At what pressure does SnTe (CsCl type) reach a Fermi velocity of 8.480 ×10⁵ m/s, to within 0.100 ×10⁵ m/s? I run v2-sregTM calculations in VASP 6.6.1 to answer that. I relaxed the crystal structures beforehand with r2SCAN, a different method from the one behind these values. The available runs cover 0, 2, 4 and 8 GPa, with nothing in between.

I start at 2 GPa and get 7.816 ×10⁵ m/s. The value is too low. With only one run I cannot tell the direction, so I try 8 GPa next and get 9.504 ×10⁵ m/s.

From the last two runs, a linear estimate gives about 4.4 GPa. The nearest available setting is 4 GPa, and there I get 8.445 ×10⁵ m/s. With 8.445 ×10⁵ m/s at 4 GPa, the target is met after three runs.